## Required shear strain between [110] and [001] for a given mean nearest-neighbour distance of Zr3HfO8 (P-4m2)

Goal: find the shear strain between [110] and [001] that brings the mean nearest-neighbour distance of Zr3HfO8 (P-4m2) to 2.0629 Å within 0.0005 Å, using PET-OMat-S calculations in UPET 0.3.1. For this check, calculations are possible at 0, +1.8, +3.6 and +5.4 % only, and I cannot add intermediate settings.

At 0 % the result is 2.0737 Å. The first run was at the end of the setting range, and its value was too high. With only one direction left, I moved to +3.6 %, which gave 2.0669 Å.

A straight line through the last two runs reaches the target at about +5.7 %. The nearest available setting is +5.4 %, which gives 2.0629 Å. That meets the target within tolerance. I ended the search after three runs.